**The share of In replaced by Al at which Ga5In3As8 (Cm) reaches a chosen band gap**

At which share of In replaced by Al does Ga5In3As8 (Cm) have a band gap of 0.8 eV, within 0.1 eV? To find out, we run r2SCAN calculations in GPAW 26.7.0 at several settings. Here the available settings are 0, 33.3, 66.7 and 100 %, and results exist for no others.

We begin at 0 % and obtain 0.4 eV. We started at one end of the available settings, and the value there is too low. Only the settings on the opposite side can help, so the next run uses 66.7 % and yields 1.1 eV. Drawing a straight line through the last two results, we expect the target near 38 %. We therefore run at 33.3 %, the closest available setting, and obtain 0.8 eV. With this result inside the tolerance, the search is finished.